At which pressure does the melting point of Pt (fcc) reach 1569.5 K, within 30.0 K? We answer this with r2SCAN calculations in VASP. Melting was simulated with a machine-learned potential, and the result corrected to r2SCAN. The available settings are 0, 3, 6 and 12 GPa. No other settings can be run.

Starting at 6 GPa yields 1825.1 K. Above target. With only one run the direction is unclear, so we test 0 GPa, which gives 1577.4 K. The result meets the tolerance. We stop here.